Here is how I searched 11 films that contain lithium for a minimum direct gap of 0.452 eV, to within 0.100 eV. Each candidate was calculated separately with PBE in the unnamed code. The table below lists the mean nearest-neighbour distance of each candidate, which I took from earlier calculations.

| candidate | crystal structure | film | mean nearest-neighbour distance (Å) |
|---|---|---|---|
| Li2S(110) | antifluorite | 6.1 Å | 2.41 |
| Li2ClF(11-20) | P3m1 | 14.2 Å | 1.96 |
| Li5Zn7Ag2P7(110) | – | 14 Å, Ag at the surface | 2.47 |
| LiZnP(110) | half-Heusler | 14.2 Å | 2.45 |
| Li3AgBrCl3(100) | I4mm | 5.2 Å | 2.43 |
| Li2GeO3(100) | Cmc2_1 | 4.8 Å | 1.80 |
| BaLi2GeS4(100) | I-42m | 13.4 Å | 2.41 |
| LiGaTe2(11-20) | R3m | 15.4 Å | 2.60 |
| LiTaO3(11-20) | R3c | 5.2 Å | 1.87 |
| Li2Se(111) | antifluorite | 17.4 Å | 2.58 |
| Li5Zn7Cu2P7(110) | – | 14 Å, Cu at the surface | 2.44 |

Among films that contain lithium, a larger mean nearest-neighbour distance has mostly gone with a smaller minimum direct gap in earlier results. I let that steer which candidate to try.

I began with Li5Zn7Ag2P7(110) and found a minimum direct gap of 0.575 eV.

Too high. Next I took Li2Se(111), whose mean nearest-neighbour distance is larger (2.58 Å), and got 3.218 eV.

The result for Li2Se(111) moved away from the target, against the rule of thumb, so the mean nearest-neighbour distance clearly isn't all that counts. I carried on with the search. Being above the target, this result points to a larger mean nearest-neighbour distance. LiGaTe2(11-20), with 2.60 Å, was therefore calculated next and gives 0.437 eV.

So this one fits, and I did not need to look further.